For GaAlAs2 (R3m), we looked for the strain along [0001] under uniaxial stress at which the mean nearest-neighbour distance was 2.474 Å, give or take 0.001 Å. We ran SevenNet-l3i5 in SevenNet at one setting after another. We restricted ourselves to -2.25, -1.5, -0.75 and 0 %, because no calculations could be carried out at any other setting.

We began with a run at 0 %, which gave 2.486 Å. At this point the value was too high. We knew that stretching a crystal usually moves its atoms apart, so we chose -0.75 % as the next setting, on the side that this pointed to. It gave 2.481 Å. The last two runs defined a straight line, which met the target at about -1.80 %. We chose -1.5 % as the nearest setting, and it gave 2.474 Å. Since this was close enough to the target of 2.474 Å, no further runs were needed.

Here are all of the runs from this walkthrough, listed in the order they were made.

```
strain (%)	mean nearest-neighbour distance (Å)
0	2.486
-0.75	2.481
-1.5	2.474
```